# Crystals that contain tin: looking for a given minimum direct gap

The task is to find which of 9 crystals that contain tin has a minimum direct gap of 1.37 eV, within 0.05 eV. We calculate the minimum direct gap for one candidate at a time with r2SCAN+D3(BJ) in GPAW 26.7.0. For each candidate, the mean nearest-neighbour distance is known from previous calculations:

\begin{tabular}{lrr}
\hline
candidate & structure & mean nearest-neighbour distance (Å) \\
\hline
ZrSn3Se8 & P-3m1 & 2.704 \\
PtSnSe2S2 & P2/m & 2.468 \\
ZrSnS4 & P3m1 & 2.564 \\
SnC & P6\_3/mmc & 2.053 \\
Sn4TeSe4S3 & P3m1 & 2.657 \\
GeSnSe4 & P-3m1 & 2.634 \\
HfSnS4 & P3m1 & 2.554 \\
GeSn2Se6 & P-31m & 2.604 \\
Sn2Se3S & P2/m & 2.647 \\
\hline
\end{tabular}

We can use a trend from earlier results here. For crystals that contain tin, those with a larger mean nearest-neighbour distance mostly have a smaller minimum direct gap.

We start with GeSnSe4, which gives 0.68 eV.

We are below the target. The next crystal, PtSnSe2S2, has a smaller mean nearest-neighbour distance (2.468 Å) and gives 1.39 eV.

This crystal meets the target of 1.37 eV within the tolerance, so we stop after two runs.